Formation energy of TaGe2 (P6_222) as a function of share of Ta replaced by Nb

At which share of Ta replaced by Nb does the formation energy of TaGe2 (P6_222) come to -0.2797 eV/atom? The answer is found by calculations with PET-MAD-S 1.6 in UPET 0.3.1. A deviation of up to 0.0070 eV/atom is accepted. Only the settings 0, 33.3, 66.7 and 100 % are available for runs.

At 0 %, the first run gives -0.1913 eV/atom. With 33.3 %, the second run gives -0.2382 eV/atom. It is chosen because the first run, made at the end of the range, gave a value that is too high. Only one side of the range was left to search. Fitting a straight line to the last two runs gives an estimate of 63 %. The run is made at 66.7 %, the nearest available setting. The result is -0.2840 eV/atom. This meets the tolerance. The workflow ends the search.